The strain along [001] under uniaxial stress at which the density of Sc2InN3 (I4/mmm) equals 5.837 g/cm³ within 0.007 g/cm³ is sought. Calculations are carried out with PBEsol in Quantum ESPRESSO 7.5. Runs are possible at the following settings only: -2.4, -1.2, 0, +1.2 and +2.4 %.

The search is started at 0 %, where 5.872 g/cm³ is found.
The value obtained so far is too high. Since stretching a crystal usually lowers its density, the next run is made with +1.2 %, which gives 5.835 g/cm³.
This is within the tolerance around the target of 5.837 g/cm³, and the search is ended after two runs.
If the results are interpolated, a value of exactly 5.837 g/cm³ corresponds to a setting of about +1.14 %.